### Finding the share of Ga replaced by Al that gives GaP (zinc blende) a target Young's modulus

For GaP (zinc blende), the share of Ga replaced by Al is varied until the Young's modulus reaches 119.9 GPa within 0.8 GPa. Each run is a PBEsol calculation in VASP. At present, the runs are limited to 0, 25, 50, 75 and 100 %.

The first run, at 50 %, gives 123.8 GPa.

Too high so far. A single point cannot tell which way the value moves, so another run is made at 75 %, giving 120.4 GPa.

That result is close enough to 119.9 GPa, and the search stops after two runs.